### A search over the pressure for a chosen density of KMgF3 (cubic perovskite)

We determine, through calculations with PBE in the unnamed code, the pressure at which the density of KMgF3 (cubic perovskite) equals 3.13 g/cm³ within 0.02 g/cm³. Only the settings -2, -1, 0, 0.3, 0.7, 1.5, 3, 5, 7.5 and 10 GPa were available for the calculations, and any answer must be drawn from them.

Starting at 1.5 GPa, the calculation returns 3.07 g/cm³. The value so far was too low. Because pressure raises the density, the next run used 7.5 GPa, which gave 3.29 g/cm³. From the last two runs, a linear estimate puts the target at roughly 3.14 GPa. At 3 GPa, the closest setting available, the result is 3.13 g/cm³. That is close enough to the target of 3.13 g/cm³, and the search is complete after three runs.